The aim is to find the pressure at which the mean nearest-neighbour distance of ReMo (P3m1) comes to 2.7178 Å, within 0.0020 Å, using PET-OMAD-S calculations in UPET. Calculations can be carried out only at the following settings: 0, 4, 8 and 16 GPa.

Starting at 16 GPa, the result is 2.6907 Å.
Because pressure usually brings the atoms closer together, a value that is too low indicates which side to search next. The choice is 4 GPa, giving 2.7174 Å.
That result lies within the tolerance, so the search stops here after two runs.